Pressure and the minimum direct gap of ZrHfO4 (P4/mmm)

Calculations with PBEsol in the unnamed plane-wave code are used to identify the pressure that brings the minimum direct gap of ZrHfO4 (P4/mmm) to 3.385 eV, within 0.006 eV. For this purpose, computations are limited to the values 0, 5, 10 and 15 GPa.

The search begins at 0 GPa, where the result is 3.335 eV. The search began at the edge of the range of settings, where the computed value proved too low. All remaining candidates lie on a single side, and among them 10 GPa is examined next, with a result of 3.424 eV. According to a linear estimate from the last two runs, the target lies at about 5.6 GPa. The calculation is carried out at 5 GPa, the nearest available setting, and produces 3.383 eV. This value lies within the tolerance, and the search concludes.